## Selection of a crystal from crystals of space group Pm-3m for a set Debye temperature

The aim was to find which of 11 crystals of space group Pm-3m had a Debye temperature of 232.7 K, within 20.0 K. The Debye temperature was calculated with r2SCAN in the unnamed plane-wave code for one candidate at a time. Values of the mean nearest-neighbour distance for each candidate were available from earlier calculations and are listed in the following table.

\begin{tabular}{lr}
\hline
candidate & mean nearest-neighbour distance (Å) \\
\hline
Mg3InC & 2.42 \\
Ca3TaO4 & 2.32 \\
Y4Bi3Sb & 3.15 \\
ZnCd3O4 & 2.31 \\
Yb4SeS3 & 2.81 \\
Mg3ZnO4 & 2.11 \\
Cs3RbH4 & 3.15 \\
La3AlN & 2.76 \\
La4BiSb3 & 3.29 \\
LaB6 & 1.86 \\
CeZr3O8 & 2.23 \\
\hline
\end{tabular}

Among crystals of space group Pm-3m, a larger mean nearest-neighbour distance had been found mostly to go with a lower Debye temperature in earlier results. The search made use of this trend. LaB6 was calculated first, and its Debye temperature was found to be 825.0 K. To lower the result, a candidate with a larger mean nearest-neighbour distance was selected, namely Y4Bi3Sb (3.15 Å). It gave 236.5 K. With this result the search was complete, as the crystal met the target.